Calculations with PBE in the unnamed plane-wave code were used to determine the biaxial strain in the (110) plane for which GaSb (zinc blende) reaches a volume per atom of 30.492 Å³, within 0.070 Å³. Calculations are available only at -0.75, 0, +0.75 and +1.5 %, so the answer is limited to these settings.

A first calculation at 0 % yields 29.995 Å³. The value so far is too low, and since stretching a crystal usually gives it more volume, the next run moved to +1.5 %, which gave 30.669 Å³.

Since the results at 0 % and +1.5 % bracket the target, the next run was at +0.75 %, in between. It gives 30.322 Å³. None of the available settings gives a result within the tolerance of the target. The target, 30.492 Å³, sits between the results at the adjacent settings +0.75 % and +1.5 %. The closer one is +0.75 %, at 30.322 Å³, and linear interpolation places the target at roughly +1.12 %.